For CoPtW2 (Pmm2), the pressure is sought that yields a lattice parameter b of 4.3371 Å, with a tolerance of 0.0020 Å. Answers are obtained from r2SCAN calculations carried out with VASP. In the present work, only the settings 0, 2, 4 and 8 GPa were accessible to calculation.

The search starts at 0 GPa and returns 4.3714 Å.

The current value is too high. As pressure usually shortens the lattice parameters, the appropriate next setting is 4 GPa, for which the calculation returned 4.3542 Å.

From a linear estimate through the last two points, the target is expected near 8.0 GPa. We therefore run at 8 GPa, the closest available setting, and obtain 4.3382 Å.

This falls within the tolerance, and the search is accordingly concluded.